The question was which of 8 crystals of space group Pmm2 had a mean nearest-neighbour distance of 2.55 Å, within 0.02 Å. We calculated the mean nearest-neighbour distance one candidate at a time, with r2SCAN in the unnamed code. This was the mean atomic mass we already knew for each candidate:

```
candidate   mean atomic mass (u)
In4Ni6AgPd                  85.5
KLaTi2O6                    37.0
Co2PdRuSi8                  45.8
VGeSnC                      63.6
InBAsP                      57.9
Al2In2AsP3                  56.4
Ge7Pb                       89.5
TaWMo2As4                  107.0
```

For crystals of space group Pmm2, earlier results suggested that when the mean atomic mass was higher, the mean nearest-neighbour distance was mostly larger too. That steered the choice. The search began with Ge7Pb, at 2.49 Å. To bring the value up, the next pick had a higher mean atomic mass. It was TaWMo2As4, whose mean atomic mass was 107.0 u, and the result was 2.56 Å. So this was the crystal we had been looking for.